The question here is which of 8 crystals of space group Amm2 has a density of 4.358 g/cm³, within 0.300 g/cm³. We calculate the density one candidate at a time with PBEsol in VASP. The table below gives the mean atomic mass of each candidate, which we know in advance.

```
candidate,mean atomic mass (u)
NiPd3Pt2Si3,94.71
MgV2O6,24.69
Zr2HfSnO8,50.64
Ta2VN3,75.81
CdSnSbCl,97.08
Pd3PtRu2Si3,88.97
Ga3SbN4,48.37
Li4Cu4As3P,44.81
```

Earlier results give a useful rule for crystals of space group Amm2: where the mean atomic mass is higher, the density is mostly higher as well. We let this guide the choice.

Our first choice is Ga3SbN4, and we get 6.294 g/cm³. The result exceeds the target. The next choice, MgV2O6, has a lower mean atomic mass of 24.69 u and gives 2.757 g/cm³. As the result falls short of the target, Li4Cu4As3P, with a higher mean atomic mass of 44.81 u, is calculated next and gives 5.112 g/cm³. Here is where the search stops. The rule that guided us, together with everything computed so far, puts the mean atomic mass we need somewhere between 24.69 u and 44.81 u, and none of the remaining candidates lies in that range. The nearest result came from Li4Cu4As3P, with 5.112 g/cm³, compared with the target of 4.358 g/cm³.